**Adjusting strain along a shortest lattice vector under uniaxial stress to reach a specified electron affinity in B2PN (single layer)**

Target: an electron affinity of 3.238 eV (tolerance 0.005 eV) for B2PN (single layer), to be reached by adjusting the strain along a shortest lattice vector under uniaxial stress. Method PBEsol, code Quantum ESPRESSO. No settings other than -1.6, -0.8, 0, +0.8 and +1.6 % can be run.

The search begins at -0.8 %, which gives 3.212 eV.

This is under the target. A second point is needed to see which way to move, so the next run is at +0.8 %: 3.258 eV.

The last two results, joined by a straight line, reach the target at about +0.10 %. At 0 %, the nearest available setting, the result is 3.236 eV.

This is within the tolerance, and the search ends after three runs.